This section follows a search for the strain along [001] under uniaxial stress at which the volume per atom of SnSb (rock salt) equals 29.21 Å³ within 0.02 Å³, using MACE-MPA-0 in MACE 0.3.16. We cannot choose the setting freely, because runs are possible only at -1, -0.5, 0, +0.5 and +1 %.

A first calculation at 0 % yields 29.34 Å³. Our current result is too high. We know from physics that stretching a crystal usually gives it more volume. This points to -0.5 % as the next setting, and the calculation gives 29.22 Å³. Since this lies within the tolerance, no further runs are needed. In total the search took two runs.